The question addressed was which of 10 crystals with the zinc-blende structure attains a minimum direct gap of 11.11 eV, within 0.20 eV. The minimum direct gap was calculated successively for single candidates, using G0W0@PBE with VASP 6.6.1. The geometries used were obtained from a preceding relaxation with PBE. For all candidates, the mean atomic mass was known beforehand. The values are given below.

| candidate | mean atomic mass (u) |
|---|---|
| TlCl | 120 |
| AgBr | 94 |
| BN | 12 |
| MgSe | 52 |
| CdSe | 96 |
| ScAs | 60 |
| SiC | 20 |
| PbSe | 143 |
| MgO | 20 |
| MgTe | 76 |

Earlier results for crystals with the zinc-blende structure show that those with a higher mean atomic mass mostly have a smaller minimum direct gap. This is used to guide the choice of candidates.

For AgBr, calculated first, the result was 2.41 eV. The value falls short of the target. Accordingly, BN, whose mean atomic mass is lower at 12 u, was calculated next and yielded 10.98 eV. This crystal is therefore the one that was sought, and the search is ended.